Selection of a crystal with a given volume per atom from crystals that contain oxygen

Among 13 crystals that contain oxygen, one with a volume per atom of 16.5 Å³ ± 0.6 Å³ is to be found. PBE calculations in VASP are made for one candidate at a time.

Already available for all candidates is the mean atomic mass, as listed below.

| candidate | mean atomic mass (u) |
|---|---|
| Cu2O (antifluorite) | 48 |
| La2NbO3 (P-4m2) | 70 |
| SrTiO3 (P6/mmm) | 37 |
| Co2O (rutile) | 45 |
| Ge2Sb3O (I4/mmm) | 88 |
| Zr3O8 (P-1) | 37 |
| TiPbO4 (P4/mmm) | 53 |
| Ta2NbO2 (P-6m2) | 97 |
| Ta3PbO (P4/mmm) | 153 |
| TaSnO (P4/mmm) | 105 |
| BaCa3O4 (Pm-3m) | 40 |
| Sb2Te4O (F-43m) | 110 |
| Si2GeO6 (C2) | 25 |

Earlier results for crystals that contain oxygen show that those with a higher mean atomic mass mostly have a larger volume per atom. This was used to guide the choice of candidates.

A first calculation for Zr3O8 yields 12.7 Å³. Since the value is too low, a higher mean atomic mass is looked for. TiPbO4 (53 u) is chosen and gives 11.2 Å³. With TiPbO4, the result moved away from the target instead of toward it. The mean atomic mass is evidently not all that counts, and further candidates are tried. With the result below the target, Ge2Sb3O is calculated next, as its mean atomic mass of 88 u is higher. This yields 24.8 Å³. Fitting a straight line to the last two results gives a mean atomic mass of about 67 u. So La2NbO3 is next, at 70 u. Its result is 16.7 Å³. The search is complete at this point. The crystal sought is this one, found after four runs.